Using PBE in Quantum ESPRESSO 7.5, we searched for the biaxial strain in the (110) plane at which NaMnAs (P4/nmm) has a maximum atomic spin moment of 3.313 μB, within 0.006 μB. The crystal structures had been relaxed beforehand with PBEsol. Only -2.4, -1.2, 0, +1.2 and +2.4 % are available as settings for the runs.

The run at 0 % gives 3.282 μB. The value is too low, and one run does not show which way to go. A run at -1.2 % gives 3.250 μB.

A straight line through the last two runs reaches the target at about +1.2 %. The nearest available setting is +1.2 %, which gives 3.312 μB. This is within the tolerance, and the search ends.